**Finding the strain along [010] under uniaxial stress that gives GaInO3 (Cm) a chosen volume per atom**

We want to know the strain along [010] under uniaxial stress at which GaInO3 (Cm) has a volume per atom of 11.824 Å³, to within 0.020 Å³. The runs below were done with PBEsol in VASP 6.6.1. Keep in mind that runs exist for -3, -1.5, 0, +1.5 and +3 % only.

The first run, at 0 %, gives 11.982 Å³. At this point the result is too high. It is known that stretching a crystal usually gives it more volume. The search therefore continues with -1.5 %, and the value becomes 11.896 Å³. A straight line through the two latest points meets the target at roughly -2.8 %, so the next run is at the nearest available setting, -3 %. It yields 11.810 Å³. This meets the target within the tolerance. In total the search took three runs.